## Finding the strain along [111] under uniaxial stress that gives Rh (fcc) a desired volume per atom

At which strain along [111] under uniaxial stress does the volume per atom of Rh (fcc) come to 13.915 Å³, within a tolerance of 0.010 Å³? To answer this, a series of r2SCAN calculations was run in the unnamed code. Calculations are available only at -1.2, 0, +1.2 and +2.4 %, so the answer can be given only in terms of these settings.

At 0 %, the initial run produces 13.713 Å³.

The value obtained so far is too low, and since stretching a crystal usually gives it more volume, the next run was placed at +1.2 %, which gave 13.813 Å³.

A linear estimate based on the last two runs puts the target near +2.4 %. Since the closest setting available is +2.4 %, the run is made there, with a result of 13.916 Å³.

This falls within the tolerance around the target of 13.915 Å³, so the search closes after three runs.